The question here is what share of As replaced by Te brings the lattice parameter a of Al6SbAs4P (C222) to 5.6868 Å, to within 0.0030 Å. Calculations with LDA in CP2K 2026.2 answer it. The settings we could run are 0, 6.25, 12.5 and 25 %. Nothing in between was computed.

Starting at 12.5 % gives 5.7165 Å. The value is above the target, but one run says nothing about the slope. A second run at 25 % gives 5.7444 Å. Moving away from the target means turning back. At 0 % the result is 5.6770 Å. Drawing a straight line through the last two results puts the target near 3.6 %. I ran the nearest setting, 6.25 %, and got 5.6879 Å. This one is inside the tolerance, and the search ends with four runs.